### Pressure and the band gap of HfO2 (fluorite)

This section determines the pressure at which the band gap of HfO2 (fluorite) reaches 4.09 eV, within 0.01 eV. The question is answered by calculations with MS2 in GPAW. The set of permitted settings comprises 0, 3, 6 and 9 GPa and nothing beyond these.

An initial calculation at 0 GPa yields 4.00 eV. Because the initial run employed an extreme setting and its result fell short of the target, the search can continue in one direction only. The setting 6 GPa is taken next and yields 4.06 eV. Drawing a straight line through the two most recent runs gives an estimate of about 9.0 GPa. Of the available settings, 9 GPa lies nearest, and the run there gives 4.09 eV. The target is thereby reached within the tolerance, and the search closes after three runs.

All of the runs are collected below, in the sequence in which they were made.

```
pressure (GPa)  band gap (eV)
0                        4.00
6                        4.06
9                        4.09
```